Sought here is the biaxial strain in the (0001) plane that gives MoSe2 (P6_3/mmc) a density of 7.019 g/cm³ within 0.020 g/cm³. The values come from LDA in CP2K. Runs are possible only at 0, +1.2, +2.4 and +3.6 %.

Starting at 0 % yields 7.141 g/cm³.
Next is +2.4 %, chosen because stretching a crystal usually lowers its density and the value so far is too high. It gives 6.896 g/cm³.
Following a straight line through the last two runs leads to about +1.2 %. At +1.2 %, nearest to that, the result is 7.017 g/cm³.
The target of 7.019 g/cm³ is met within the tolerance, and the search is complete after three runs.